Selection from films that contain antimony by ionisation energy

It was to be found which of 13 films that contain antimony reaches an ionisation energy of 3.13 eV, within 0.05 eV. For this, the candidates were calculated one at a time with PBE, using Quantum ESPRESSO.

Listed below is the mean nearest-neighbour distance of each candidate, taken from earlier calculations.

| candidate | crystal structure | film | mean nearest-neighbour distance (Å) |
|---|---|---|---|
| BaHfBiSb(11-20) | R3m | 4.4 Å | 3.0113 |
| Al2SbP(11-20) | R3m | 8.3 Å | 2.4396 |
| AlGa3Sb2As2(11-20) | P3m1 | 8.4 Å | 2.5148 |
| Li3Sb(0001) | P6_3/mmc | 12.5 Å | 2.6734 |
| In4SbAsP2(010) | Cm | 4.4 Å | 2.5755 |
| GaInSb2(11-20) | R3m | 4.5 Å | 2.6984 |
| In5Sb2As3(100) | Imm2 | 9.0 Å | 2.7027 |
| Co2SbAsS2(001) | P2_1 | 5.7 Å | 2.2547 |
| AlInSbAs(11-20) | R3m | 4.4 Å | 2.5429 |
| CdSiSbN(11-20) | P3m1 | 5.9 Å | 2.0344 |
| In6BiSb3As2(11-20) | – | 7 Å, As at the surface | 2.8030 |
| MgSb2O6(100) | P4_2/mnm | 4.7 Å | 1.9564 |
| InSb(110) | zinc blende | 9.4 Å | 2.8560 |

Among films that contain antimony, earlier results indicate that the ionisation energy is mostly lower where the mean nearest-neighbour distance is larger. This served as a guide in the search.

The first calculation was done for Co2SbAsS2(001) and gave an ionisation energy of 4.51 eV. Too high a result was obtained, and the next candidate, Li3Sb(0001), was picked for its larger mean nearest-neighbour distance of 2.6734 Å. Its result is 3.11 eV. The target is met by Li3Sb(0001), which gave 3.11 eV. The search took two runs.